Which of the crystals that contain selenium had the mean nearest-neighbour distance we wanted

Here the task was to find, among 11 crystals that contain selenium, a crystal with a mean nearest-neighbour distance of 2.58 Å (tolerance 0.02 Å). We worked through them one by one with PBEsol calculations in VASP. We already had the mean atomic mass for each candidate, as the table below shows.

```
candidate           mean atomic mass (u)
MgHg2Te2Se (I-4m2)                126.61
Cd4TeSeS2 (I-42m)                  90.04
ZrTiSe3S (Amm2)                    68.01
ZrZnCu2Se4 (I-4)                   74.95
TlAgSe2 (I4_1/amd)                117.55
In2Ni3Se2 (R-3m)                   80.52
BaSe (CsCl type)                  108.15
Sn2Pb3Se5 (R-3m)                  125.39
MoSe2 (rutile)                     84.63
Cd6Te5Se (P2/m)                   115.95
Cd5PbTeSeS4 (Cm)                   92.01
```

We relied on a trend from earlier results for crystals that contain selenium: a higher mean atomic mass mostly came with a larger mean nearest-neighbour distance.

Our first calculation was for In2Ni3Se2 and gave a mean nearest-neighbour distance of 2.41 Å. With the result below the target, we chose Cd5PbTeSeS4, which had a higher mean atomic mass at 92.01 u, and got 2.57 Å. That matched the target of 2.58 Å, and the search ended after two runs.